**ZnSiO3 (R32): determination of the strain along [11-20] under uniaxial stress required for a specified mean nearest-neighbour distance**

The task is to find the strain along [11-20] under uniaxial stress at which the mean nearest-neighbour distance of ZnSiO3 (R32) reaches 1.8110 Å, to within 0.0020 Å. Calculations with rigid-ion Morse in LAMMPS are used to answer it. Calculations can only be run at the following settings: 0, +1.5, +3 and +4.5 %.

The first run, at 0 %, gives 1.8530 Å. Because the first setting was at the edge of the range and its value was too high, the remaining settings all lie in one direction. +3 % follows and returns 1.8329 Å. The step helped but did not go far enough. The next run, at +4.5 %, gives 1.8112 Å. That is close enough to the target, and the search stops at this point.